# Finding the biaxial strain in the (0001) plane that gives Pt5Te3Se6S (P3m1) a target density

This section searches for the biaxial strain in the (0001) plane at which Pt5Te3Se6S (P3m1) has a density of 9.630 g/cm³, within 0.004 g/cm³. The runs use rev-vdW-DF2 in VASP. The data set covers -1, -0.5, 0, +0.5 and +1 % and no intermediate settings.

Starting at 0 % gives a value of 9.594 g/cm³. The value so far is too low. Since stretching a crystal usually lowers its density, the next run uses −0.5 %, which gives 9.619 g/cm³. That step moved in the right direction without reaching the target. A run at −1 %, further on, gives 9.638 g/cm³. Between −1 % and −0.5 %, two neighbouring settings, the results bracket 9.630 g/cm³, but neither is within the tolerance. −1 % is the nearer of the pair and gives 9.638 g/cm³. Drawing a straight line between the two results suggests that the target would be reached at about −0.79 %.